For CoNiSiGe (P2_1), the strain along [100] under uniaxial stress is sought at which the transverse strain equals 0.456 % within a tolerance of 0.080 %. The transverse strain is calculated with PBE using VASP 6.6.1. Calculations are available only at -2.4, -1.2, +1.2 and +2.4 %.

Initially, a run is made at -2.4 %. It returns 0.862 %. So far the result is too high. It is known that a crystal that is stretched in one direction usually shrinks across it. The search therefore moves to +1.2 %, and the result there is -0.404 %. On a linear estimate from the last two points, the target would be met at about -1.2 %. A run at -1.2 %, the nearest setting available, gives 0.421 %. This is within the tolerance of the target, and the search ends here.

All runs are listed in the following table in the order of their execution.

```
strain (%)  transverse strain (%)
-2.4                        0.862
1.2                        -0.404
-1.2                        0.421
```